### Finding a chosen density among crystals of space group Im-3m

Goal: among 11 crystals of space group Im-3m, find one with a density of 7.90 g/cm³ (tolerance 0.20 g/cm³). Each candidate is calculated separately in VASP 6.6.1 at the PBEsol level.

Candidates with their known mean atomic mass:

```
candidate,mean atomic mass (u)
Zn7Pt3,104
Ta7Ag,172
Ba4ZrTi3O12,49
Ca3Cd8,93
Sc4CuAg3,71
Sc3Al4Ni,38
LiSc3Pd4,71
Ba4HfNb3O12,60
YSc3Ag4,82
Sc4Ag3Rh,76
FeMo7,91
```

Choice of candidate uses a trend from earlier results: among crystals of space group Im-3m, those with a higher mean atomic mass mostly have a higher density. For Sc3Al4Ni, taken first, the density is 3.62 g/cm³. To bring the value up, YSc3Ag4 is chosen (mean atomic mass 82 u, higher). Result: 6.71 g/cm³. By a straight-line estimate the target lies at a mean atomic mass of about 99 u. Next is Zn7Pt3 (104 u), the closest left: 10.38 g/cm³. Drawing a straight line through the two latest points gives a mean atomic mass of roughly 89 u. FeMo7, with 91 u, is nearest and yields 10.17 g/cm³. Closest so far: YSc3Ag4, at 6.71 g/cm³. The search rule and the results point to a mean atomic mass from 82 u to 91 u for the wanted crystal, and no untried candidate has one in that range. Search closed after four runs with no crystal found.